We want the biaxial strain in the (0001) plane at which Ti3SiB2 (P6_3/mmc) has an in-plane stress of −1.716 GPa. A tolerance of 0.400 GPa is allowed. The runs use PBE in GPAW. Runs are possible only at -1.6, -0.8, +0.8 and +1.6 %.

The first run is at −1.6 %. It gives −4.110 GPa.

So far the value is too low. Physics helps here: more stretching needs more tensile stress. The next run therefore uses −0.8 % and gives −1.904 GPa.

Close enough. The search stops after two runs.